## A search over strain along [010] under uniaxial stress for a chosen mean nearest-neighbour distance of Ta3VN4O4 (Cm)

This search concerned the strain along [010] under uniaxial stress needed for Ta3VN4O4 (Cm) to reach a mean nearest-neighbour distance of 1.9017 Å, within 0.0010 Å. The mean nearest-neighbour distance was calculated with PBEsol, using Quantum ESPRESSO 7.5. The calculations were restricted to the settings -3, -1.5, 0, +1.5 and +3 %, and no other values were accessible.

A first run was made at 0 % and gave 1.8924 Å. The result up to this point had been too low. As stretching a crystal usually moves its atoms apart, +1.5 % lay on the side that should correct this, and it gave 1.8987 Å.

The result had moved towards the target but fell short, and the next run, at +3 %, gave 1.9020 Å. The result lay within the tolerance of the target, so the search for 1.9017 Å was complete after three runs. By interpolation between the runs, the value of exactly 1.9017 Å would have been obtained at about +2.86 %.